Using PET-OMAD-S in UPET 0.3.1, I searched for the biaxial strain in the (10-10) plane at which the strain normal to the plane of Mo2C (CdI2 type) equals 0.61 %, within a tolerance of 0.10 %. Only the settings -1.5, -0.75, +0.75 and +1.5 % can be run, and no values in between.

The calculation at +0.75 %, the first of the series, gave -0.63 %. It is known that a crystal that is stretched in a plane usually gets thinner across it. As the value was too low, the next run used -1.5 %, and the result was 1.27 %.

Drawing a straight line through the last two results, one arrives at about -0.72 %. The closest setting available is -0.75 %, and it gave 0.67 %. As this is within the tolerance, no further runs were needed. The search took three runs in total.